**Finding the strain along [001] under uniaxial stress that gives Nb3MoO8 (C222) a prescribed volume per atom**

At what strain along [001] under uniaxial stress does the volume per atom of Nb3MoO8 (C222) come to 11.390 Å³? A result within 0.005 Å³ is accepted, and each run is made with PBEsol in VASP. Calculations can be carried out at the following settings only: -1.5, -0.75, 0, +0.75 and +1.5 %.

A first run is made at +1.5 %, and a value of 11.487 Å³ is obtained. The next setting is fixed by the observation that stretching a crystal usually gives it more volume. As the present value is too high, the run is made at +0.75 %. It gives 11.463 Å³.

A straight-line estimate from the last two runs gives approximately -1.53 %. The nearest possible setting, -1.5 %, is taken, and a value of 11.389 Å³ results. The result agrees with the target within the tolerance, so the search is stopped after three runs.